Using SevenNet 0.13.0 with SevenNet-0, runs for ReO3 (ReO3 type) at different values of biaxial strain in the (111) plane are made until the volume per atom comes within 0.020 Å³ of 13.532 Å³. Of all possible settings, only -3, -2, -1 and 0 % can be used in a run.

First run at 0 %: 13.640 Å³. Current result is too high, and stretching a crystal usually gives it more volume. That points to -1 %, which comes out at 13.518 Å³. This meets the tolerance. Search finished. An exact 13.532 Å³ would lie at roughly -0.89 %, by interpolation between the runs.